The aim is to determine the biaxial strain in the (0001) plane at which the strain normal to the plane of Li2TaNbO6 (R3) reaches -0.645 % to within 0.100 %. The question is addressed through calculations with PBE in Quantum ESPRESSO 7.5. Runs were possible at -2.4, -1.2, +1.2 and +2.4 % only, and the discussion below is confined to these settings.

At -1.2 %, the initial calculation yields a value of 0.680 %. At +2.4 %, the calculation gives -1.254 %. This setting was selected because the preceding value was too high and because a crystal that is stretched in a plane usually gets thinner across it. A straight line through the last two results reaches the target at about +1.3 %. The nearest available setting is +1.2 %, which gives -0.675 %. This is sufficiently close to the target value of -0.645 %, and the search ends here.

The runs described above are collected in the table below, in the order in which they were carried out.

```
strain (%)  normal strain (%)
-1.2                    0.680
2.4                    -1.254
1.2                    -0.675
```